**A search over the biaxial strain in the (001) plane for a target band gap of C (diamond)**

For C (diamond), I determine with r2SCAN calculations in Quantum ESPRESSO the biaxial strain in the (001) plane at which the band gap comes to 4.140 eV within 0.020 eV. All structures were relaxed with PBEsol prior to the calculations reported here. The settings available to me were -3, -2, -1 and 0 %, and I have no results in between.

I begin at 0 %, where I find 4.277 eV. I began at an extreme of the setting range and obtained a value above the target. That left settings on one side only, and I continued with -1 %, which yielded 4.144 eV. This is close enough to 4.140 eV to meet the tolerance, and I stopped there.